**Biaxial strain in the (001) plane as a control on the in-plane stress of ZrHfAl2Ni2 (Amm2)**

At which biaxial strain in the (001) plane does the in-plane stress of ZrHfAl2Ni2 (Amm2) reach -4.653 GPa, within 0.400 GPa? I answer this question with calculations using PET-OMat-S in UPET. Calculations are available only at the following settings: -2, -1, +1 and +2 %.

I started the search at +2 %, where the value comes out as 4.120 GPa. It is known that more stretching needs more tensile stress. With the current value too high, this points me towards -1 %, where the result is -2.241 GPa. On a linear estimate from the last two runs, the target lies at about -2.1 %. The next run was therefore at -2 %, which is as close as the settings allow, and it gives -4.707 GPa. With this result inside the tolerance, no further runs are needed. The search took three runs.